Screening crystals that contain zinc for a specified shear modulus

Among 12 crystals that contain zinc, a crystal is sought with a shear modulus of 18.45 GPa, within a tolerance of 0.70 GPa. The shear modulus of each candidate is calculated in turn with Stillinger-Weber, using LAMMPS. The table below lists the volume per atom of each candidate, taken from earlier calculations.

| candidate | structure | volume per atom (Å³) |
|---|---|---|
| Zn2CdSe3 | P3m1 | 24.3 |
| Zn5Te2Se2S | Cm | 24.5 |
| ZnHg5Te6 | P31m | 32.8 |
| Zn4Hg4Te3SeS4 | P3m1 | 26.0 |
| ZnCdHg2S4 | Amm2 | 23.7 |
| Zn5Cd2HgS8 | Pm | 21.6 |
| Zn2CdHg3Te6 | P1 | 31.9 |
| Zn3Cd2HgS6 | P1 | 22.3 |
| Zn4Hg4Te5S3 | P3m1 | 27.1 |
| Zn2TeSe | P-4m2 | 25.6 |
| Zn5HgSe6 | P3m1 | 23.6 |
| Zn2CdHgTe4 | I-4 | 31.0 |

Previous results for crystals that contain zinc indicate that the shear modulus is mostly lower where the volume per atom is larger. This relation informs the selection. The first candidate is Zn5Te2Se2S, for which the shear modulus comes out as 33.63 GPa. Since the value exceeds the target, the next candidate should have a larger volume per atom. The choice falls on ZnHg5Te6 (32.8 Å³), which gives 15.33 GPa. A linear estimate from the last two results suggests a volume per atom of roughly 31.4 Å³. Among the candidates left, Zn2CdHgTe4 (31.0 Å³) is nearest, and its calculation yields 18.59 GPa. This crystal is therefore the one sought, and the search ends.